Searching among crystals that contain aluminium for a crystal with a chosen bulk modulus

Target for this search: a bulk modulus of 174 GPa, within 6 GPa, among 10 crystals that contain aluminium. Candidates are calculated in turn with PBE in VASP.

From earlier calculations, volume per atom is already known for each candidate:

| candidate | volume per atom (Å³) |
|---|---|
| ScAlIn2N4 (Pmmm) | 11.649 |
| AlGaIn2As4 (P-4m2) | 26.463 |
| Al2CoRu (Heusler) | 12.636 |
| AlRh (CsCl type) | 13.520 |
| AlNiWMo (F-43m) | 14.438 |
| Al2SbAs (Pmn2_1) | 26.713 |
| Y2ScAlN4 (I4/mmm) | 12.741 |
| Al2AsP (Cm) | 22.142 |
| AlGa2P2N (Cm) | 17.290 |
| AlIn4As5 (Cm) | 28.407 |

Guiding the choice is a rule from earlier results for crystals that contain aluminium: as volume per atom rises, bulk modulus mostly falls. A first calculation on Al2AsP yields 75 GPa. The value lies below the target. A candidate with a smaller volume per atom is needed. Y2ScAlN4, at 12.741 Å³, gives 173 GPa. The search is complete after two runs, since this crystal meets the target.